**Sc6GaN7 (Immm): setting the in-plane stress through the choice of biaxial strain in the (001) plane**

The aim was an in-plane stress of 4.847 GPa for Sc6GaN7 (Immm), to within 0.500 GPa, by adjusting the biaxial strain in the (001) plane. The calculations used PBEsol in VASP. Calculations can only be run at the following settings: -1, -0.5, +0.5 and +1 %.

At -0.5 %, the calculation gives -2.458 GPa. Because more stretching needs more tensile stress, and the current value is too low, the appropriate next step is +0.5 %. The run there gives 2.377 GPa.

Linearly, the target would be reached at about +1.01 %. The nearest setting available is +1 %, and it yields 4.675 GPa. With the result inside the tolerance, the search stops at this point.